The aim is to find the biaxial strain in the (11-20) plane at which the density of K2PtC2 (P-3m1) equals 4.18 g/cm³ to within 0.01 g/cm³. I use PBEsol calculations carried out with GPAW 26.7.0. The settings available to me were 0, +1.5, +3 and +4.5 %, and I have no results in between.

At 0 %, the first calculation yields 4.26 g/cm³.

At this point my result was too high. It is known that stretching a crystal usually lowers its density, so the next setting I chose was +1.5 %, and it yielded 4.18 g/cm³. This is close enough to 4.18 g/cm³ to meet the tolerance, and I stopped there.